Which of 11 crystals of three elements has an effective hole mass of 1.0 mₑ, within 0.1 mₑ? The effective hole mass is calculated with rSCAN in VASP, one candidate at a time. Crystal structures were taken from earlier PBE relaxations. Values of minimum direct gap from earlier calculations are available for all candidates and are shown in the following table.

\begin{tabular}{lr}
\hline
candidate & minimum direct gap (eV) \\
\hline
Al5Sb4P (R3m) & 0.521 \\
B2PN (R3m) & 1.536 \\
CdPbSe2 (Pmn2\_1) & 1.594 \\
Y2Se2S (P-6m2) & 1.947 \\
Hf3N2O3 (Cmcm) & 3.888 \\
HfSnO4 (P2/c) & 3.871 \\
ScInN2 (P-3m1) & 1.564 \\
LiCuCl2 (P4/mmm) & 2.243 \\
Al3GaO6 (Pm) & 3.810 \\
Al2SiO5 (Pnma) & 5.792 \\
Sc4AlN5 (I4/mmm) & 0.477 \\
\hline
\end{tabular}

Among crystals of three elements, a larger minimum direct gap has mostly gone with a larger effective hole mass in earlier results, and the search uses this as a guide.

1. For Al2SiO5, the first candidate, the effective hole mass comes out at 2.5 mₑ.
2. To bring the value down, LiCuCl2 is chosen for its smaller minimum direct gap of 2.243 eV. It yields 0.9 mₑ.

The search therefore ends: this is the crystal sought.